## Finding the share of Na replaced by Li that gives NaGaS2 (I-42d) a target lattice parameter a

This search asks at which share of Na replaced by Li the lattice parameter a of NaGaS2 (I-42d) reaches 6.337 Å, within 0.040 Å. PET-MAD-S 1.6 calculations in UPET answer it. A run is possible at 0, 25, 50, 75 and 100 %, and at no setting in between or beyond.

The search begins at 25 %, which gives 6.147 Å. Too low, but one run leaves the direction unknown. We therefore run at 75 %, which yields 5.742 Å. A straight line through the two latest runs hits the target at roughly 2 %. At 0 %, the nearest available setting, the result is 6.334 Å. This value falls within the tolerance of the target, so the search ends here after three runs.